Question: at which strain along [100] under uniaxial stress does the transverse strain of CuAg5Sn2 (Pm) reach 0.36 %, within 0.04 %? Calculations with PBEsol in the unnamed plane-wave code are used to answer it. Runs are available only at -1, -0.5, +0.5 and +1 %.

Run 1 was made at +0.5 % and gave -0.19 %.
At this stage the value is too low. Given that a crystal that is stretched in one direction usually shrinks across it, -1 % is the setting to try. It returns 0.38 %.
Since this is within tolerance, the search ends after two runs.
Between the runs, interpolation puts exactly 0.36 % at about -0.947 %.